This search asks which of 9 crystals of four elements has an elastic constant C11 of 65.47 GPa to within 8.00 GPa. Candidates are calculated one by one with optPBE-vdW, using VASP.

The formation energy of each candidate is known from previous calculations and is given in the table.

| candidate | structure | formation energy (eV/atom) |
|---|---|---|
| Zn2GaPN4 | I-4 | -0.50 |
| Zn3Be2Se4S | I-4m2 | -0.80 |
| NaZn2AlTe4 | I-42m | -0.56 |
| ZnAlPSe | R3m | -0.71 |
| ZnAlSeN | R3m | -0.65 |
| Zn2AlAuTe4 | I-42m | -0.38 |
| SiBPN4 | R3 | -0.87 |
| Zn2AlAgTe4 | I-42m | -0.42 |
| ZnAlSbSe | R3m | -0.46 |

The choice is guided by a trend seen in earlier results for crystals of four elements: a higher formation energy mostly means a lower elastic constant C11.

For ZnAlSeN, the first candidate, the elastic constant C11 is 175.64 GPa.

Too high, so we pick a higher formation energy. For Zn2GaPN4, with -0.50 eV/atom, we get 265.01 GPa.

The rule of thumb fails for Zn2GaPN4, whose result lies further from the target. So the formation energy is only part of the story, and we go on. We need a lower value, so we choose Zn2AlAuTe4 with its higher formation energy of -0.38 eV/atom. It gives 60.94 GPa.

This crystal is the one we were looking for.